Biaxial strain in the (0001) plane and the mean nearest-neighbour distance of Al2O3 (R-3c)

The biaxial strain in the (0001) plane is varied until the calculated mean nearest-neighbour distance of Al2O3 (R-3c) comes within 0.001 Å of 1.816 Å. All runs use rigid-ion Morse in LAMMPS. The admissible settings for a run are limited to -2.25, -1.5, -0.75 and 0 %.

The search begins at -1.5 %, where the result is 1.803 Å. At this stage the result was too low. It is known that stretching a crystal usually moves its atoms apart. Accordingly, the search moved to 0 %, where the calculated value was 1.816 Å. The result 1.816 Å at 0 % meets the target, and the search ends after two runs.